Finding the strain along [100] under uniaxial stress that gives Ta2WGe6 (C222) the mean nearest-neighbour distance we want

Here is how I looked for the strain along [100] under uniaxial stress that brings the mean nearest-neighbour distance of Ta2WGe6 (C222) to 2.673 Å, within 0.001 Å. All runs used PBE in SIESTA. Runs are possible at -4.5, -3, -1.5 and 0 % and at no setting in between.

I started at 0 %, which gave 2.675 Å. With the current value too high, and given that stretching a crystal usually moves its atoms apart, the sensible next step was -3 %. It produced 2.670 Å. The last two runs, joined by a straight line, point to roughly -1.2 %. I used -1.5 %, the closest available, and it gave 2.672 Å. Since that falls inside the tolerance, no further runs were needed. In total it took three runs.